At which pressure does the density of Ga4Sb3As (Cm) reach 5.53 g/cm³, within 0.01 g/cm³? I answer this question with calculations using r2SCAN in VASP. The available data are limited to the settings 0, 0.5, 1, 1.5 and 2 GPa.

At 0 GPa, the starting point, the result is 5.47 g/cm³.
The value so far is too low. Since pressure raises the density, I move to 1 GPa, which gives 5.57 g/cm³.
A linear estimate from the last two results places the target near 0.60 GPa. I therefore ran at 0.5 GPa, the closest setting available, which gives 5.52 g/cm³.
This meets the target of 5.53 g/cm³ within the tolerance, which concludes the search.

I summarise the runs of this section in the table below, keeping the order in which they were done.

\begin{tabular}{lr}
\hline
pressure (GPa) & density (g/cm³) \\
\hline
0 & 5.47 \\
1 & 5.57 \\
0.5 & 5.52 \\
\hline
\end{tabular}